We require the shear strain between [110] and [001] that brings the band gap of SiGe (zinc blende) to 0.33 eV (tolerance 0.01 eV). Runs were made with VASP at the PBEsol level. The settings that can be calculated are 0, +1.12, +2.25 and +3.38 %. Values in between cannot be run.

The initial run was made at 0 % and gave 0.46 eV. Because the first setting was at the edge of the range and its value was too high, the remaining settings all lie in one direction. +1.12 % follows and returns 0.41 eV. The last two runs, joined by a straight line, point to about +2.9 %. The run at +3.38 %, the nearest available, gives 0.26 eV. A straight line through the last two runs suggests +2.3 %. The nearest setting that can be used is +2.25 %, giving 0.34 eV. The result is within tolerance of the target of 0.33 eV, and the search closes here.